This section determines, by r2SCAN calculations in the unnamed code, the strain along [11-20] under uniaxial stress for which the density of InGaZnO4 (R3m) is 6.43 g/cm³, within 0.01 g/cm³. Results may be obtained at -4.5, -3, -1.5 and 0 %, but not at intermediate or other settings.

Starting at 0 %, the calculation gives 6.39 g/cm³. At this stage the result was too low. It is known that stretching a crystal usually lowers its density. Accordingly, the search moved to -3 %, where the calculated value was 6.46 g/cm³. Drawing a straight line through the two latest results gives about -1.7 % for the target. The run is made at -1.5 %, the nearest available setting, and yields 6.43 g/cm³. This satisfies the tolerance. In total the search comprised three runs.

The runs described above are listed in the following table in the order in which they were carried out.

| strain (%) | density (g/cm³) |
|---|---|
| 0 | 6.39 |
| -3 | 6.46 |
| -1.5 | 6.43 |